### Selection from crystals of space group P3m1 that contain sulfur by lattice parameter a

Candidates: 10 crystals of space group P3m1 that contain sulfur. Target: a lattice parameter a of 4.0959 Å, within 0.0100 Å. Method PW91, code VASP, one candidate per run. Known values of mean atomic mass for the candidates:

```
candidate,mean atomic mass (u)
Mg2Zn2SeS3,44.3
Cd3TeSeS,96.0
Zn6Te2Se3S,76.4
Mg3SeS2,36.0
Mg2Hg2SeS3,78.1
Zn3TeSeS,72.5
LaAgSO,73.7
Zn2CdHgS4,71.5
Mg2Zn4Se5S,61.4
MgCdTeS,74.1
```

Trend from earlier results, limited to crystals of space group P3m1 that contain sulfur: higher mean atomic mass, mostly larger lattice parameter a. Candidates are picked accordingly. The first candidate is Mg2Zn4Se5S, with a calculated lattice parameter a of 4.0696 Å. This is too low, so the next candidate has a higher mean atomic mass: Zn2CdHgS4, with 71.5 u. It gives 4.0200 Å. Against expectation, Zn2CdHgS4 moved the result away from the target. The mean atomic mass is a rough guide only. To bring the value up, Mg2Hg2SeS3 is taken next, with a higher mean atomic mass of 78.1 u. It gives 4.1952 Å. A linear estimate from the last two results gives a mean atomic mass of about 74.4 u. The closest remaining candidate is MgCdTeS (74.1 u), which yields 4.3926 Å. With MgCdTeS, the result went the wrong way, so the mean atomic mass is not all that counts. The search goes on from here. To bring the value down, Zn3TeSeS is taken next, with a lower mean atomic mass of 72.5 u. It gives 4.0980 Å. This is the crystal that was looked for, after five runs.